This part looks for a crystal among 12 films with (10-10) faces whose electron affinity is 4.7 eV, with a tolerance of 0.1 eV. Candidates are calculated one after the other with HSE06@PBE, using GPAW. For the relaxation of the crystal structures, PBEsol was used, a different method from the one behind these values.

The band gap of each candidate is already known from earlier calculations and is listed in the table below.

| candidate | crystal structure | film | band gap (eV) |
|---|---|---|---|
| GaInO3(10-10) | P6_3/mmc | 5.8 Å | 2.87 |
| Ga3As2N(10-10) | – | 10 Å, N at the surface | 0.48 |
| Cd3TeSe2(10-10) | – | 11 Å, Te at the surface | 1.46 |
| BN(10-10) | wurtzite | 11.0 Å | 5.30 |
| ZnSe(10-10) | wurtzite | 3.5 Å | 3.30 |
| Ca2HN(10-10) | P-3m1 | 6.0 Å | 2.95 |
| MgO(10-10) | P6_3/mmc | 9.1 Å | 4.63 |
| BaCl2(10-10) | P-62m | 13.9 Å | 6.06 |
| BaP2C(10-10) | R-3m | 9.0 Å | 1.41 |
| Sr2MgH6(10-10) | – | 9 Å, H at the surface | 2.42 |
| Si(10-10) | P6_3/mmc | 9.9 Å, H-capped | 1.41 |
| AgCl(10-10) | wurtzite | 3.6 Å | 3.30 |

Earlier results for films with (10-10) faces show that those with a larger band gap mostly have a lower value of the electron affinity. This was used to guide the choice of candidates.

Starting with ZnSe(10-10), the electron affinity comes out as 3.1 eV. This is too low, so the next candidate has a smaller band gap: BaP2C(10-10), with 1.41 eV. It gives 3.4 eV. The result lies below the target, so Ga3As2N(10-10) is tried next, as its band gap is smaller (0.48 eV). It gives 4.7 eV. With this value inside the tolerance, this crystal is the one that was looked for.